Candidates for a given effective hole mass among crystals that contain germanium

Among 11 crystals that contain germanium, a crystal with an effective hole mass of 4.13 mₑ, within 0.10 mₑ, is sought. Candidates are calculated one after the other with PBE in Quantum ESPRESSO. Values of minimum direct gap from earlier calculations are given below for each candidate.

```
candidate	structure	minimum direct gap (eV)
Mg2ZnGeO4	R3m	2.1
MgCdGe2O6	R3	2.4
GeSe2	I-42d	1.7
TiPtGe	half-Heusler	1.7
Si3Ge7	R3m	0.4
Ge2SiN4	P2_1/m	2.7
TiNiGe	half-Heusler	1.4
SiGe2PbS5	Cm	1.2
ZrGe3O8	Pm	3.3
HfSi2GeO8	Cm	3.7
ZrSi2GeO8	P2/m	1.5
```

The selection is guided by a trend seen in earlier results for crystals that contain germanium: where the minimum direct gap is larger, the effective hole mass is mostly larger as well.

A first calculation was made for Ge2SiN4, giving 1.40 mₑ. Since the result was too low, HfSi2GeO8 was chosen next for its larger minimum direct gap of 3.7 eV. A value of 4.11 mₑ was obtained. The target of 4.13 mₑ is met by this crystal, so the search is ended here.